# Finding the right pressure for the mean nearest-neighbour distance of Al5InN6 (P3m1)

The aim was a mean nearest-neighbour distance of 1.885 Å for Al5InN6 (P3m1), within 0.002 Å, by adjusting the pressure. All runs were SCAN calculations in VASP. I should mention that I'm limited to 0, 5, 10, 15 and 20 GPa, and runs at any other setting aren't possible.

At 0 GPa, the starting point, the result was 1.900 Å. Because pressure usually brings the atoms closer together, a value that is too high tells you which side of the range to search. I therefore went to 10 GPa and got 1.873 Å. A straight line through the last two runs reaches the target at about 5.6 GPa. The nearest available setting is 5 GPa, which gave 1.886 Å. That falls within the tolerance, so no further runs were needed.